Crystals of space group Pm: search for a crystal with the required lattice parameter b

The objective was a lattice parameter b of 4.2903 Å, within 0.0100 Å, from one of 10 crystals of space group Pm. Candidates were calculated one after another in CP2K with PBE+D4.

Known values of the mean atomic mass for the candidates are tabulated below.

\begin{tabular}{lr}
\hline
candidate & mean atomic mass (u) \\
\hline
Al2GaInSb4 & 91 \\
GaIn7As8 & 92 \\
CsLaAl2As2 & 79 \\
Cd3HgS4 & 83 \\
KLaAl2As2 & 64 \\
ZnCd3Te2Se2 & 102 \\
Cd3HgTe4 & 131 \\
Al4Sb2AsP & 57 \\
GaInSbAs & 95 \\
GaInSbN & 80 \\
\hline
\end{tabular}

The choice was guided by earlier results for crystals of space group Pm, among which a higher mean atomic mass mostly went with a larger lattice parameter b.

1. Run one was done for GaInSbAs and gave 4.3254 Å.
2. Too high. The next candidate, GaIn7As8, had a lower mean atomic mass (92 u) and gave 4.2960 Å.

This crystal satisfied the criterion, and the search was closed.